# Searching crystals of space group P-4m2 for a given density

To find which of 12 crystals of space group P-4m2 reaches a density of 4.74 g/cm³ (within 0.08 g/cm³), I ran PBE+D3 in CP2K on one candidate after another. These are the candidates and their mean atomic mass, which I already had.

| candidate | mean atomic mass (u) |
|---|---|
| CdHgBr4 | 105.4 |
| GaAlAs2 | 61.6 |
| Al2SbAs | 62.7 |
| AlInP2 | 50.9 |
| GaIn3As2P2 | 78.2 |
| SiGe2C | 46.3 |
| Mg2CdAs2 | 62.2 |
| ZnCdTe2 | 108.2 |
| GaIn3Sb2As2 | 100.9 |
| Mg2CdP2 | 44.6 |
| CdSnN2 | 64.8 |
| ZnCdSe2 | 83.9 |

Among crystals of space group P-4m2, a higher mean atomic mass has mostly gone with a higher density in earlier results. I relied on that when picking candidates.

I started with ZnCdTe2, which gives 5.62 g/cm³. This is too high, so a crystal with a lower mean atomic mass is next: GaIn3As2P2, with 78.2 u. It gives 4.97 g/cm³. The straight line through the last two points hits the target around a mean atomic mass of 67.6 u. CdSnN2 is closest among the rest, with 64.8 u, and gives 6.67 g/cm³. That result for CdSnN2 goes against the trend, so the mean atomic mass alone doesn't decide it. I continued from this point. Since the value is too high, the next choice is SiGe2C, whose mean atomic mass is lower at 46.3 u. The result is 4.59 g/cm³. That is too low. The next candidate has a higher mean atomic mass. It is AlInP2, at 50.9 u, and it gives 3.67 g/cm³. That result for AlInP2 goes against the trend, so the mean atomic mass alone doesn't decide it. I continued from this point. To bring the value up, Mg2CdAs2 is chosen for its higher mean atomic mass (62.2 u). Result: 4.71 g/cm³. So this crystal is the answer, after six runs.